Finding a crystal with a chosen effective electron mass among crystals that contain aluminium

This section searches 12 crystals that contain aluminium for an effective electron mass of 0.296 mₑ within 0.020 mₑ. Each candidate is calculated in turn with PBE in SIESTA 5.4.2. A relaxation with r2SCAN provides the crystal structures used here. The following table shows the minimum direct gap of each candidate, taken from earlier calculations.

```
candidate           minimum direct gap (eV)
Al4As3P (Pmm2)                          1.5
AlInO3 (R-3c)                           2.3
AlBiO3 (P6_3/mmc)                       1.6
ScAlO3 (R-3)                            4.5
La3AlO6 (Cm)                            3.2
InAlN2 (P3m1)                           0.5
ScAl2BiO6 (P-3m1)                       2.6
Al5InSb5As (Cm)                         0.7
LuAlO3 (P6_3/mmc)                       3.9
AlInB2N4 (Pm)                           1.0
SrZrAl2O6 (P4/mmm)                      2.3
Sc2AlIn2N5 (C2/m)                       1.6
```

For crystals that contain aluminium, earlier results link a larger minimum direct gap to a mostly larger effective electron mass, and the search relies on this link.

1. The first candidate is LuAlO3, and its effective electron mass comes out as 0.379 mₑ.
2. Since the result is too high, the next candidate has a smaller minimum direct gap. We choose ScAl2BiO6 (2.6 eV) and obtain 0.447 mₑ.
3. The result for ScAl2BiO6 moves away from the target, against the rule of thumb, so the minimum direct gap does not decide the matter on its own. We continue with AlInO3, whose minimum direct gap is smaller at 2.3 eV, because the last result is too high. This yields 0.296 mₑ.

This crystal meets the target of 0.296 mₑ, and the search stops.